At which biaxial strain in the (001) plane does the in-plane stress of NbC (rock salt) reach 9.651 GPa, within 1.000 GPa? Calculations with PET-OMat-S in UPET 0.3.1 should answer this. Keep in mind that runs are restricted to -1.6, -0.8, +0.8 and +1.6 %.

Run one is at -1.6 % and yields -11.590 GPa.

The value so far is too low. Since more stretching needs more tensile stress, the next setting to try is -0.8 %. It gives -5.431 GPa.

The linear estimate from the last two runs is about +1.16 %. The closest available setting is +0.8 %, and it gives 4.888 GPa.

Drawing a straight line through the last two results gives roughly +1.54 %. The nearest setting we can use is +1.6 %, and it gives 9.366 GPa.

Good enough. The search is finished.